## Progress report: searching crystals of three elements for a chosen bulk modulus

The question is which of 11 crystals of three elements has a bulk modulus of 48.05 GPa, within 5.00 GPa. We calculate the bulk modulus with PET-OMat-S in UPET 0.3.1, one candidate at a time. Previous calculations supply the volume per atom of each candidate. They are summarised in the following table.

```
candidate	structure	volume per atom (Å³)
Co3RhRu	Cm	11.97
Al2Co5Cu	P3m1	11.76
CdPbTe2	R-3m	32.03
Ni3PdSi4	Pm	12.87
W2P3N	Cm	14.69
Ni3AgC	Pm-3m	11.17
Hf6TaSi7	C2/m	18.86
ZnCuS4	P2_1/c	17.17
MnFeNi2	Imm2	11.03
Nd2Zn3Tl3	Pmmm	24.58
BeHg2Te3	Imm2	31.42
```

We let earlier results guide the search. For crystals of three elements, those with a larger volume per atom have mostly shown a lower bulk modulus.

We started with Ni3PdSi4, which gives 158.06 GPa. Too high. We therefore moved to a larger volume per atom and took BeHg2Te3, with 31.42 Å³. It yields 38.88 GPa. The result is below the target, which points to a crystal with a smaller volume per atom. Next is Nd2Zn3Tl3 (24.58 Å³), giving 49.86 GPa. The result lies close enough to 48.05 GPa, which makes this crystal the one we wanted. The search ended after three runs.